Using PET-MAD-S 1.6 in UPET, the biaxial strain in the (100) plane is varied until the mean nearest-neighbour distance of Si10GeSn5 (P2) lies within 0.001 Å of 2.470 Å. Runs are possible at -1, 0, +1 and +2 % only, so the answer has to be one of these settings.

Starting at 0 %, the calculation gives 2.461 Å. It is known that stretching a crystal usually moves its atoms apart. With the current value too low, this points to +2 %, and the result there is 2.478 Å. Linear estimation from the last two runs gives about +1.1 %. At +1 %, the closest setting available, the result is 2.470 Å. This is within the tolerance, and the search ends after three runs.